Using SevenNet-l3i5 in SevenNet, I searched 10 crystals that contain gallium for an elastic constant C33 of 132 GPa, within 10 GPa, one calculation at a time.

Here is the formation energy of each candidate, as found in earlier calculations.

| candidate | structure | formation energy (eV/atom) |
|---|---|---|
| Al3GaAg4O8 | R-3m | -1.7752 |
| GaInAsN | R3m | -0.0752 |
| LuGa2BiO6 | P-3m1 | -2.1071 |
| AlGaCu2O4 | P-3m1 | -1.6979 |
| Ti6GaAs | P-6m2 | -0.4690 |
| Sc2AlGaO6 | P-6m2 | -2.9728 |
| AlGa3In2Sb6 | P3m1 | -0.1214 |
| MgScGa3CdO8 | R3m | -2.1468 |
| Ga2Cd4O7 | P6_3/mmc | -1.2202 |
| AlGaHg2O4 | P-3m1 | -1.4603 |

Earlier results for crystals that contain gallium show that those with a higher formation energy mostly have a lower elastic constant C33, and I used this to guide my choice.

1. I started with Ti6GaAs, which gives 184 GPa.
2. The result is above the target, so I picked GaInAsN, whose formation energy is higher at -0.0752 eV/atom. It gives 135 GPa.

With this, the search is over: this crystal is the one I was after.